Here the question is which of 11 films that contain tin reaches a work function of 5.0 eV, within 0.1 eV. We answer it by calculating one candidate after another with PBEsol in VASP.

Previous calculations fix the mean nearest-neighbour distance of every candidate. The table below gathers these results.

<table>
<tr><th>candidate</th><th>crystal structure</th><th>film</th><th>mean nearest-neighbour distance (Å)</th></tr>
<tr><td>ZrNiSn(110)</td><td>half-Heusler</td><td>10.7 Å</td><td>2.56</td></tr>
<tr><td>LaCu2Sn2(100)</td><td>P4/nmm</td><td>6.7 Å</td><td>2.71</td></tr>
<tr><td>RbSn3(0001)</td><td>P6_3/mmc</td><td>8.1 Å</td><td>3.12</td></tr>
<tr><td>Sn4PbSe5(100)</td><td>I4/mmm</td><td>6.3 Å</td><td>2.82</td></tr>
<tr><td>CuSnO2(100)</td><td>I4mm</td><td>5.8 Å</td><td>1.98</td></tr>
<tr><td>Si4SnC(100)</td><td>Imm2</td><td>7.1 Å</td><td>2.15</td></tr>
<tr><td>LiAg2Sn(110)</td><td>Heusler</td><td>6.9 Å</td><td>2.74</td></tr>
<tr><td>CuAuSn8(010)</td><td>C222</td><td>5.8 Å</td><td>2.72</td></tr>
<tr><td>In2Ag9Sn(0001)</td><td>–</td><td>7 Å, In at the surface</td><td>2.92</td></tr>
<tr><td>CuAuSn(001)</td><td>I4/mmm</td><td>12.8 Å</td><td>2.70</td></tr>
<tr><td>Mg2AgSn2(001)</td><td>I4_1/amd</td><td>15.7 Å</td><td>2.80</td></tr>
</table>

For films that contain tin, earlier results link a larger mean nearest-neighbour distance to a smaller work function in most cases, and the search relies on this link.

The search starts with In2Ag9Sn(0001), whose work function comes out at 4.5 eV. That is too low, so the next candidate has a smaller mean nearest-neighbour distance: LaCu2Sn2(100), at 2.71 Å. It gives 4.0 eV. The result for LaCu2Sn2(100) runs against the rule of thumb and moves away from the target. Since the mean nearest-neighbour distance is not the whole story, the search carries on. Since the value is too low, the search moves to Si4SnC(100), whose mean nearest-neighbour distance is smaller at 2.15 Å. Its result is 5.0 eV. This matches the target of 5.0 eV, and the search stops after three runs.